The volume per atom across crystals that contain niobium: finding a match

Here the question is which crystal among 11 crystals that contain niobium reaches a volume per atom of 13.676 Å³, within 0.400 Å³. We calculate the volume per atom candidate by candidate with optB86b-vdW in VASP 6.6.1. We can use the mean atomic mass, which is already known for all candidates, and which the table below lists.

```
candidate                  mean atomic mass (u)
NbVN2 (P-6m2)                             42.97
NbTe2 (CdI2 type)                        116.04
NbAl6W (P4/mmm)                           54.83
Ti2NbCN2 (I4/mmm)                         38.11
NbN (wurtzite)                            53.46
TiNb (Cmmm)                               70.39
NbW2CN2 (P3m1)                            83.44
ZrNbN2 (P4/mmm)                           53.04
TiTaNbAl5 (P4/mmm)                        57.08
HfNbGe2 (P4/mmm)                         104.16
SrNbO3 (cubic perovskite)                 45.70
```

Earlier results for crystals that contain niobium show that those with a higher mean atomic mass mostly have a larger volume per atom, and we use this to guide the choice of candidates.

1. As a first candidate we take NbTe2, which gives 26.433 Å³.
2. Because the value is above the target, we look for a lower mean atomic mass and take ZrNbN2 (53.04 u). Its result is 11.431 Å³.
3. A straight line through the last two results puts the target at a mean atomic mass of about 62.47 u. Of the candidates left, TiTaNbAl5 is closest, at 57.08 u. It gives 16.205 Å³.
4. Since we are above the target, the next candidate should have a lower mean atomic mass. We choose NbN, whose mean atomic mass is 53.46 u, and get 13.296 Å³.

This crystal is therefore the one we were looking for, and the search ends here.